For 16 crystals that contain aluminium I look for a band gap of 5.9 eV, allowing 0.2 eV. The band gap is calculated in VASP 6.6.1 with r2SCAN+rVV10, one candidate after another. The structures used here had been relaxed beforehand with PBE, not with the method of the calculations themselves. Each candidate's mean atomic mass is given below. These values are known before the search starts.

<table>
<tr><th>candidate</th><th>mean atomic mass (u)</th></tr>
<tr><td>TiAl4 (C2/m)</td><td>31</td></tr>
<tr><td>YAlO3 (I4/mcm)</td><td>33</td></tr>
<tr><td>Al5As3P2 (R3m)</td><td>42</td></tr>
<tr><td>ScAlN2 (Pna2_1)</td><td>25</td></tr>
<tr><td>Al6SbP5 (Pmm2)</td><td>37</td></tr>
<tr><td>Al2Cu (C2/m)</td><td>39</td></tr>
<tr><td>TiNb2Al8 (C2/m)</td><td>41</td></tr>
<tr><td>AlGa4N5 (R3m)</td><td>38</td></tr>
<tr><td>Al8GaInAs10 (Cm)</td><td>57</td></tr>
<tr><td>Al5Mo (P6_322)</td><td>38</td></tr>
<tr><td>Al5Co2Ru3 (P2/m)</td><td>56</td></tr>
<tr><td>Al4SbAsP2 (Cm)</td><td>46</td></tr>
<tr><td>AlMo3 (Immm)</td><td>79</td></tr>
<tr><td>Al2GaInO6 (R3)</td><td>33</td></tr>
<tr><td>BeAl2O4 (Pnma)</td><td>18</td></tr>
<tr><td>Al2O3 (Ia-3)</td><td>20</td></tr>
</table>

The choice is guided by a trend seen earlier for crystals that contain aluminium. Where the mean atomic mass is higher, the band gap is mostly smaller.

Beginning with Al6SbP5, I get 0.7 eV.

The result stays under the target, so the next candidate should have a lower mean atomic mass. For BeAl2O4, with 18 u, I get 7.0 eV.

A linear estimate from the last two results places the target near a mean atomic mass of 21 u. The closest remaining candidate is Al2O3 (20 u). It gives 6.0 eV.

The search is complete after three runs, since this is the crystal sought.